Which pressure gives ZnInCuSb2 (Pmmm) a density of 7.24 g/cm³? We accept results within 0.03 g/cm³. The calculations use the unnamed code with r2SCAN. We can only run the calculation at 0, 1.5, 3 and 6 GPa. No other settings are available.

We begin with 0 GPa and obtain 7.07 g/cm³. So far the result is too low. Because pressure raises the density, the next setting is 1.5 GPa. It gives 7.24 g/cm³. This is close enough to 7.24 g/cm³. The search ends after two runs.